# Searching crystals of space group P-3m1 for a chosen effective hole mass

We looked among 11 crystals of space group P-3m1 for one whose effective hole mass came to 0.89 mₑ, within 0.06 mₑ, calculating one candidate after another with r2SCAN+rVV10 in the unnamed plane-wave code.

For each candidate, the band gap was known from previous calculations. These values are collected in the following table.

\begin{tabular}{lr}
\hline
candidate & band gap (eV) \\
\hline
HgSnPb4Se6 & 0.416 \\
W2Te3Se & 0.551 \\
Ga2Ge2O5 & 0.633 \\
ZrHf3S8 & 1.195 \\
TiTl4SnF12 & 3.991 \\
SnPb2I6 & 2.256 \\
HgSnPb4S6 & 0.483 \\
Hf3SnS8 & 1.320 \\
Hf3TiS8 & 0.685 \\
Hf3SnPb2O9 & 2.538 \\
YAl2N3 & 0.933 \\
\hline
\end{tabular}

This rule held for crystals of space group P-3m1 in earlier results: those with a larger band gap mostly had a larger effective hole mass. It shaped the order of the search.

The first candidate was ZrHf3S8, with an effective hole mass of 0.77 mₑ. With the result too low, the next pick was Hf3SnS8, whose band gap was larger at 1.320 eV. It gave 0.89 mₑ. The match was close enough to 0.89 mₑ, and the search among the crystals ended with this one.